For MgZn2SeS2 (P3m1), the biaxial strain in the (0001) plane is varied until the mean nearest-neighbour distance is 2.4264 Å within 0.0030 Å. All runs use vdW-DF-C09 in SIESTA 5.4.2. Calculations can be run at -3, -1.5, 0, +1.5 and +3 % only.

A first run at 0 % yields 2.3954 Å. The current value is too low. It is known that stretching a crystal usually moves its atoms apart. The next setting is therefore +1.5 %, giving 2.4115 Å. A linear estimate through the last two results gives about +2.9 %. Nearest available is +3 %: 2.4253 Å. The result is within the tolerance, and the search stops.